### Tuning the maximum zone-centre phonon frequency without LO shift of ScCuTeS (Pmm2) by strain along [001] under uniaxial stress

To find the strain along [001] under uniaxial stress that brings the maximum zone-centre phonon frequency without LO shift of ScCuTeS (Pmm2) to 372.53 cm⁻¹ (within 0.70 cm⁻¹), a series of r2SCAN calculations was run in GPAW 26.7.0. Runs are available only at -3, -2, -1 and 0 %.

A first calculation at 0 % returns 377.29 cm⁻¹.

Too high at the extreme setting means every candidate left lies on one side of it. The next run uses -1 % and returns 374.52 cm⁻¹.

A straight line through the last two runs reaches the target at about -1.7 %. The nearest available setting is -2 %, which gives 371.23 cm⁻¹.

Result of the search: no setting found. The target, 372.53 cm⁻¹, falls between the values for the neighbouring settings -2 % and -1 %, and neither is close enough. -2 % is nearer, at 371.23 cm⁻¹. Interpolating linearly, the target would be reached at about -1.6 %.